For Co2MoB4 (Immm), the biaxial strain in the (010) plane is to be found at which the density comes to 7.930 g/cm³ ± 0.030 g/cm³. Each setting is calculated with AM05 in VASP. We can perform runs at -3, -1.5, 0, +1.5 and +3 %, but at no other settings.

Starting at 0 %, the result is 7.628 g/cm³. The value so far is too low. Since stretching a crystal usually lowers its density, the next run moves to -1.5 %, which gives 7.777 g/cm³.

The last two runs, joined by a straight line, point to roughly -3.0 %. The closest setting that can be used is -3 %, and it yields 7.931 g/cm³. The deviation from the target is now within the tolerance. The search therefore ends after three runs.